**Finding the share of Si replaced by Fe that sets the lattice parameter a of WSi2 (I4/mmm)**

Here the share of Si replaced by Fe is varied until the lattice parameter a of WSi2 (I4/mmm) lies within 0.0004 Å of 3.2269 Å. Every run uses PET-OMat-S and the program UPET. Runs are available at 0, 5.56, 10 and 25 % only, so the answer must be sought among these settings.

The first run, at 25 %, gives 3.2072 Å. With the first run made at a limit of the range and its value too low, settings on only one side are left for consideration. 10 % is selected next. The result is 3.2260 Å. Since the last step helped without reaching the target, we carry on to 5.56 % and find 3.2269 Å. We are within the tolerance, so the search is complete.